Goal of this search: a volume per atom of 14.700 Å³ for Ni3PtGe4 (Pm), with a tolerance of 0.030 Å³. The setting varied is biaxial strain in the (001) plane. Calculations use PBE in GPAW 26.7.0. For this search, the available settings are 0, +1.5, +3 and +4.5 %. Values in between cannot be calculated.

Run one is at 0 %. It yields 14.527 Å³. Here the result is too low. It is known that stretching a crystal usually gives it more volume. Following this, we try +3 %. It yields 14.889 Å³. By a straight line through the last two points, the target lies at about +1.4 %. The run at +1.5 %, the nearest setting, gives 14.712 Å³. It meets the tolerance. In total the search took three runs.

The table below lists every run described above, in the order in which it was made.

| strain (%) | volume per atom (Å³) |
|---|---|
| 0 | 14.527 |
| 3 | 14.889 |
| 1.5 | 14.712 |